The task is to find the biaxial strain in the (001) plane at which NbAl3 (I4/mmm) has a density of 4.45 g/cm³, within 0.01 g/cm³. The calculations are carried out with PBEsol in CP2K. The set of available settings is limited to 0, +0.75, +1.5 and +2.25 %.

Starting at 0 %, we obtain 4.57 g/cm³. At this stage the value is too high. We know that stretching a crystal usually lowers its density, so we move to +1.5 % and obtain 4.46 g/cm³. As this falls within the tolerance, we stop the search, having made two runs in total.